Which of 8 crystals of space group P3m1 has an effective hole mass of 0.90 mₑ, within 0.03 mₑ? The effective hole mass is calculated with LDA in GPAW with local orbitals, one candidate at a time. The geometries come from an earlier relaxation with PBE+D3(BJ).

From earlier calculations, the candidates have the following band gaps.

| candidate | band gap (eV) |
|---|---|
| Sn3SeS5 | 0.68 |
| Al4Se3S | 1.08 |
| WMoTeS3 | 0.42 |
| Al3Ga5S8 | 1.09 |
| ZrHfSn2S8 | 0.75 |
| AuBiO2 | 0.66 |
| W4Te3Se5 | 0.55 |
| Al3Ga5Se8 | 0.91 |

Earlier results for crystals of space group P3m1 show that those with a larger band gap mostly have a smaller effective hole mass. This guides the choice.

The first candidate is Al3Ga5Se8, with an effective hole mass of 0.27 mₑ.

Too low. Next is WMoTeS3, whose band gap is smaller (0.42 eV). Result: 0.89 mₑ.

The result meets 0.90 mₑ within the tolerance, and this crystal is the one looked for.